The question here is which biaxial strain in the (001) plane brings the in-plane stress of ZrHfTi2O8 (Pmmm) to −5.97 GPa, within 1.00 GPa. I ran r2SCAN in the unnamed code to find it. The available runs cover -2, -1, +1 and +2 % and nothing in between.

I start at +1 % and get 5.62 GPa. At this point the value was too high, and it is known that more stretching needs more tensile stress. Following that, I tried −1 %, which gave −6.20 GPa.

This lies close enough to the target of −5.97 GPa, and I stopped after two runs. An interpolation between the runs puts exactly −5.97 GPa at about −0.96 %.